# Target formation energy: candidates among crystals of space group Cm

The task is to find a formation energy of -0.9466 eV/atom, within 0.0400 eV/atom, among 13 crystals of space group Cm. Candidates are calculated one at a time using PBE+D3(BJ) in GPAW 26.7.0. The table lists the mean nearest-neighbour distance for each candidate, taken from earlier calculations.

```
candidate,mean nearest-neighbour distance (Å)
InSb3Te6,2.99
TiMo3Se2S6,2.42
NbWSe4,2.54
Bi2IBr,3.02
ZrNbMo4S12,2.41
ScBi2SbTe3S3,2.75
Ta2Nb2Se7S,2.55
In6Te2SeS3,2.63
GeSnBi4Te8,3.03
Sn2TeSeS2,2.66
GaCuI3Br,2.69
Sn4TeSe6S,2.72
Nb2WMoS8,2.42
```

Among crystals of space group Cm, a larger mean nearest-neighbour distance has mostly gone with a higher formation energy in earlier results, and the search uses this as a guide.

The calculation for ZrNbMo4S12, the first candidate, yields a formation energy of -1.0843 eV/atom. The value is short of the target, so we pick Ta2Nb2Se7S, whose mean nearest-neighbour distance is larger at 2.55 Å. The calculation gives -0.8522 eV/atom. From the last two results, a linear estimate points to a mean nearest-neighbour distance of roughly 2.49 Å. Among those left, NbWSe4 is closest with 2.54 Å. It returns -0.7081 eV/atom. The result for NbWSe4 moved away from the target, against the rule of thumb, so the mean nearest-neighbour distance is not all that counts. The search continues. To bring the value down, the next candidate has a smaller mean nearest-neighbour distance. This is TiMo3Se2S6 at 2.42 Å, giving -0.9565 eV/atom. The result is close enough to -0.9466 eV/atom, and this crystal completes the search.